Goal: find the share of Si replaced by Ge at which the linear thermal expansion coefficient at 300 K of SiC (zinc blende) reaches 3.2 ×10⁻⁶/K, within 0.1 ×10⁻⁶/K. Calculations with PBEsol in VASP are used to answer this. Runs can be done at 0, 25, 50, 75 and 100 % only.

First run at 50 %: 2.9 ×10⁻⁶/K. That is too low, and one run does not show which way to move, so a second run goes at 25 %. It gives 2.6 ×10⁻⁶/K.

A straight line through the last two runs reaches the target near 75 %. The nearest available setting is 75 %, which gives 3.2 ×10⁻⁶/K. This meets the tolerance. Search finished.